# Finding the pressure at which ZrCo2Si2 (I4/mmm) reaches a chosen Grüneisen parameter

Here the aim is to adjust the pressure until the Grüneisen parameter of ZrCo2Si2 (I4/mmm) comes within 0.001 of 1.735. Each run is a calculation with PET-OMAD-S in UPET. It should be kept in mind that runs are possible at 0, 5, 10, 15 and 20 GPa and at no other settings.

Our starting point is 15 GPa, which gives 1.588. We are below the target, and from one result we cannot yet tell the direction. We therefore calculate at 10 GPa as well, with the result 1.645. A linear estimate from the last two runs places the target near 2.1 GPa. The closest setting we can use is 0 GPa, and there the result is 1.738. The runs at 0 GPa and 10 GPa lie on either side of the target. We therefore choose 5 GPa, which lies between them, and obtain 1.735. The result meets the target of 1.735 within the tolerance, and no further runs are needed.